Among 14 crystals that contain tellurium, the one with an effective hole mass of 0.56 mₑ, within 0.04 mₑ, was sought. The effective hole mass was calculated for one candidate at a time at the LDA level with PySCF. Prior to these calculations, all structures were relaxed at the rev-vdW-DF2 level.

Earlier calculations provide the band gap for every candidate. These values are given below.

```
candidate          band gap (eV)
Sn4TeSe2S (Pm)              0.42
Ge4TeSeS2 (Pm)              0.62
Mo4Te7Se (P3m1)             0.45
W3Te5S (Cm)                 0.77
Sc2Ge2Te5 (P-3m1)           0.43
W2TeSe3 (P-3m1)             0.67
Ge3SnTe2S2 (Pm)             0.46
Mo4Te5Se3 (Pm)              0.61
Ge2Sn2TeS3 (Pm)             0.38
W2Te3Se (P-6m2)             0.38
W2TeSe3 (Pmn2_1)            0.82
WTe2 (R3m)                  0.86
GeBiSbTe4 (R3m)             0.31
W4Te7Se (P3m1)              0.60
```

Among crystals that contain tellurium, a larger band gap has been found in earlier results to go mostly with a larger effective hole mass, and the selection was guided accordingly. The first candidate was W3Te5S, for which an effective hole mass of 1.08 mₑ was obtained. As the value was too high, W4Te7Se was taken next because of its smaller band gap of 0.60 eV. A value of 1.12 mₑ was obtained. The result for W4Te7Se moved away from the target, contrary to the rule of thumb, which indicates that the band gap is not the only factor. The search was nevertheless continued. Since the value exceeded the target, Ge2Sn2TeS3, with a smaller band gap of 0.38 eV, was calculated next, yielding 0.34 mₑ. As the value was too low, Ge3SnTe2S2 was taken next because of its larger band gap of 0.46 eV. A value of 0.66 mₑ was obtained. Fitting a straight line to the last two results pointed to a band gap of about 0.43 eV. Next was Sc2Ge2Te5, with 0.43 eV, the nearest available. Result: 0.57 mₑ. This crystal is therefore the one that was sought, and the search was ended.